We want to know at what biaxial strain in the (11-20) plane the volume per atom of Al4C3 (R-3m) comes to 11.8 Å³, give or take 0.1 Å³. To find out, we run MACE-MPA-0+D3(BJ) in MACE 0.3.16. The available settings are 0, +1.5, +3 and +4.5 %. Nothing in between can be computed.

Starting at +1.5 %, we obtain 11.6 Å³.

The result so far is too low. Since stretching a crystal usually gives it more volume, the next run uses +4.5 %, which gives 12.1 Å³.

Fitting a straight line to the last two points gives about +2.7 %. The closest setting we can use is +3 %, with a result of 11.8 Å³.

That falls within the tolerance, so the search is finished.